For Co3RuSi8 (R-3m), the pressure is varied until the calculated mean nearest-neighbour distance equals 2.287 Å within 0.002 Å. All runs use PET-OMAD-S in UPET 0.3.1. Calculations are available only at the following settings: 0, 2.5, 5 and 7.5 GPa.

The starting point is 0 GPa. The result there is 2.296 Å. At this stage the result is too high. It is known that pressure usually brings the atoms closer together. The search therefore moves to 5 GPa, where the value is 2.275 Å. Using a linear estimate from the last two runs, the target lies at about 2.1 GPa. The nearest available setting, 2.5 GPa, gives 2.286 Å. This is within the tolerance of the target, and the search ends.